Among 14 crystals that contain aluminium, we search for one with an entropy at 298 K of 13.9 J/(K·mol of atoms), within 1.0 J/(K·mol of atoms), calculating each candidate in turn with PET-OMAD-S in UPET.

The table below shows the volume per atom of every candidate, taken from earlier calculations.

| candidate | volume per atom (Å³) |
|---|---|
| Al2CuAgS4 (I-4) | 19.32 |
| Al2SbAs (P-4m2) | 25.90 |
| Al2Mo (P4/mmm) | 18.69 |
| Al2GaN3 (I4/mmm) | 8.68 |
| AlMoB (Cmcm) | 11.46 |
| Al4As3P (P-43m) | 22.25 |
| AlInCu2Te4 (I-4) | 28.34 |
| Ti2AlRu (P4/mmm) | 14.86 |
| Al4RhIr3 (Im-3m) | 13.29 |
| Ti3AlN4 (Pm-3m) | 9.16 |
| HfAlPd2 (Heusler) | 16.02 |
| HfAl3 (Cu3Au type) | 16.69 |
| AlInP2 (R3m) | 22.82 |
| AlIn2N3 (P-3m1) | 11.12 |

For crystals that contain aluminium, earlier results link the two properties: where the volume per atom is larger, the entropy at 298 K is mostly higher too. That pattern steers the search.

The search starts with Al2CuAgS4. Its entropy at 298 K is 29.5 J/(K·mol of atoms). Too high. We turn to Ti3AlN4, whose volume per atom is smaller at 9.16 Å³, and obtain 14.1 J/(K·mol of atoms). The result meets the target of 13.9 J/(K·mol of atoms), so this crystal is the answer.